The question is at which pressure the elastic constant C11 of BaTe (rock salt) reaches 102.1 GPa, within 2.0 GPa. We answer it with PBEsol calculations in Quantum ESPRESSO. Runs exist for 0, 1, 2 and 3 GPa. Those are the only settings we can pick from.

So first we try 0 GPa. That gives 78.7 GPa.
So the opening run was at the edge of the range, and it gave too low a value. There is no room to go further out, which means every remaining candidate is on one side. We take 1 GPa next and get 90.3 GPa.
A linear estimate from the last two points puts the target near 2.0 GPa. So we go to 2 GPa, the closest available setting, and get 101.5 GPa.
That meets the target of 102.1 GPa within the tolerance. The search took three runs in total.